We look for the pressure that brings the lattice parameter a of AuCl3 (P2_1/c) to 6.20 Å, within 0.03 Å, calculating each setting with r2SCAN+D3(BJ) in VASP 6.6.1. Only the settings 0, 2, 4 and 8 GPa are available, so the search is limited to these values.

Run one is at 8 GPa. It gives 5.81 Å.

The current value is too low. From physics, pressure usually shortens the lattice parameters. That points us to 4 GPa, and the run gives 6.01 Å.

From the last two runs, a linear estimate points to 0.2 GPa. Rounding to the nearest available setting, we run at 0 GPa and obtain 6.47 Å.

A linear estimate based on the last two runs gives 2.3 GPa. Next is 2 GPa, the closest available setting, with a result of 6.18 Å.

The result matches the target within the tolerance, so we stop here.